Which of the crystals of four elements has the wanted density of states near the Fermi level

The search covers 15 crystals of four elements. The goal is a density of states near the Fermi level of 0.641 states/eV per atom, within 0.030 states/eV per atom. Each candidate is calculated in turn with LDA in GPAW. Before these calculations, all crystal structures had been relaxed with rVV10.

For all candidates the mean atomic mass is known in advance.

```
candidate           mean atomic mass (u)
InHgB2C2 (P-3m1)                    60.2
CdGe2SnO5 (P3m1)                    50.7
Si3Ge2Sn2C3 (P3m1)                  50.3
Cd2FeBr5Cl (P3m1)                   79.5
NbSnTeSe3 (P3m1)                    96.0
TaMnTe2Se2 (P-6m2)                 108.2
TiSnPb2S6 (Pm)                      77.3
TaCoTe2Se2 (P-6m2)                 108.8
TaSi3Ge2C2 (P3m1)                   54.3
HfSnTe2Se2 (P2/m)                  118.4
TaFeTe2Se2 (P-6m2)                 108.3
ZnSiGe2O5 (P3m1)                    35.4
NbReTeSe3 (P3m1)                   107.3
TiSi3SnC3 (P3m1)                    35.9
Sn2TeSe2S (P3m1)                    92.5
```

Among crystals of four elements, those with a higher mean atomic mass mostly have a higher density of states near the Fermi level. Earlier results show this. The search uses it.

The search starts with InHgB2C2, whose density of states near the Fermi level is 0.335 states/eV per atom. The result is below the target, so a crystal with a higher mean atomic mass comes next. This is Sn2TeSe2S, with 92.5 u. Its result is 0.560 states/eV per atom. By a straight line through the last two results, the target lies near a mean atomic mass of 104.1 u. NbReTeSe3 comes closest among the rest (107.3 u) and gives 0.870 states/eV per atom. A straight line through the last two results reaches the target at a mean atomic mass near 96.4 u. The closest candidate still left is NbSnTeSe3 (96.0 u), which gives 0.650 states/eV per atom. Its value meets the target of 0.641 states/eV per atom. This is the crystal that was looked for.